### Worked example: tuning the transverse strain of ZrTiSiGe (Pm) through the strain along [010] under uniaxial stress

The task in this exercise is to find the strain along [010] under uniaxial stress that brings the transverse strain of ZrTiSiGe (Pm) to 0.41 %, to within 0.06 %, using SevenNet-l3i5 as implemented in SevenNet. Calculations are available only at the following settings: -1.6, -0.8, +0.8 and +1.6 %.

We begin at −0.8 % and obtain 0.30 %. The value so far is too low. Because a crystal that is stretched in one direction usually shrinks across it, the next setting should lie on the side this indicates, so we try −1.6 %. It gives 0.62 %. Both neighbours, −1.6 % and −0.8 %, miss the target of 0.41 %, although it lies between their results. The nearer is −0.8 %, with 0.30 %. By linear interpolation, the target would be met at about −1.07 %.